**Volume per atom of Si3C (P-4m2) as a function of pressure**

The question is which pressure brings the volume per atom of Si3C (P-4m2) to 14.2 Å³, within 0.1 Å³. It is answered by LDA calculations carried out with SIESTA. Runs are available at 0, 3, 6 and 9 GPa and at no intermediate or further settings.

A first run at 0 GPa results in 14.5 Å³.
So far the result is too high. From physics, pressure lowers the volume per atom. Accordingly, 3 GPa was run next, and it gave 14.2 Å³.
This is sufficiently close to the target of 14.2 Å³, so the search ends after two runs.